Which biaxial strain in the (0001) plane gives Si (P6_3/mmc) a mean nearest-neighbour distance of 2.3838 Å, to a tolerance of 0.0010 Å? Runs with optB86b-vdW in VASP settle the question. Only the settings 0, +1.5, +3 and +4.5 % may be used for the runs.

The first calculation, at 0 %, yields 2.3574 Å. It is known that stretching a crystal usually moves its atoms apart. With the current value too low, the appropriate next setting is therefore +3 %, giving 2.3841 Å. That result lies within the tolerance, and the search is complete. An interpolation between the runs places the exact value of 2.3838 Å at about +2.97 %.